Identifying a crystal with a chosen entropy at 298 K among crystals that contain copper

The entropy at 298 K is to be calculated, candidate by candidate, for 14 crystals that contain copper until one matches 32.0 J/(K·mol of atoms) within 0.7 J/(K·mol of atoms). All runs use PBEsol in Quantum ESPRESSO. Earlier calculations give the volume per atom of each candidate:

```
candidate            volume per atom (Å³)
CuRu2 (CdI2 type)                  12.955
ScGa2Cu3O6 (C2/m)                  11.438
Al2CuRh (P4/mmm)                   13.044
MgCu2 (cubic Laves)                13.833
CuI (wurtzite)                     26.057
YCu (CsCl type)                    19.945
GaCuSe2 (I-42d)                    21.410
Al3Cu2Ir (P4/mmm)                  13.051
Al2Cu (Immm)                       14.216
YCu2Pb (Heusler)                   18.333
LiAlCu2 (Heusler)                  12.180
Cu3Pd (Cu3Au type)                 12.189
Al3Cu (I4/mmm)                     14.715
HfAlCu2 (Heusler)                  14.405
```

The choice of the next candidate follows a trend seen in earlier results for crystals that contain copper: a larger volume per atom mostly accompanies a higher entropy at 298 K.

First, YCu is calculated, yielding 42.8 J/(K·mol of atoms). Since the value lies above the target, we choose CuRu2, a crystal with a smaller volume per atom (12.955 Å³). It returns 32.0 J/(K·mol of atoms). After two runs, this crystal is identified as the one sought.